Among 12 crystals of two elements, we searched for one with a minimum direct gap of 6.336 eV to within 0.200 eV. Each candidate was calculated in turn with rSCAN as implemented in VASP 6.6.1. The crystal structures had been relaxed beforehand with a different method, PBEsol.

The table below gives the known mean atomic mass for each candidate.

| candidate | structure | mean atomic mass (u) |
|---|---|---|
| SiGe15 | P3m1 | 69.85 |
| SiSn | R3m | 73.40 |
| SiGe | P-6m2 | 50.36 |
| SiO2 | I-42d | 20.03 |
| SnO2 | fluorite | 50.24 |
| SrP | P-62m | 59.30 |
| Sc2O3 | P-3m1 | 27.58 |
| Sr2Si | Pnma | 67.78 |
| Lu2S3 | R-3c | 89.22 |
| Ga2O3 | R-3c | 37.49 |
| MgS | wurtzite | 28.18 |
| Si7Sn | Cm | 39.41 |

Earlier results for crystals of two elements show that those with a higher mean atomic mass mostly have a smaller minimum direct gap. This trend guides the choice of candidates. Ga2O3 was calculated first and gave a minimum direct gap of 3.675 eV. The value was too low. The next candidate, SiO2, has a lower mean atomic mass of 20.03 u, and it gave 6.447 eV. It is therefore the crystal that was looked for. The search required two runs.